The aim here is to find the biaxial strain in the (100) plane at which Ga2Ru (Fddd) has a lattice thermal conductivity at 300 K of 5.68 W/(m K), within 0.10 W/(m K), using PET-OMAD-S calculations in UPET 0.3.1. Only the settings -2, -1, 0 and +1 % are available for runs in this workflow.

Starting at −1 % gives a value of 7.21 W/(m K). This is too high, and one run does not show which way to go, so a second run is made at −2 %. It gives 8.02 W/(m K). The last two runs, joined by a straight line, point to about +0.9 %. Running at the nearest available setting, +1 %, gives 5.69 W/(m K). As this falls within the tolerance, the search is complete after three runs.

A complete list of the runs, in chronological order, is given below.

| strain (%) | lattice thermal conductivity at 300 K (W/(m K)) |
|---|---|
| −1 | 7.21 |
| −2 | 8.02 |
| 1 | 5.69 |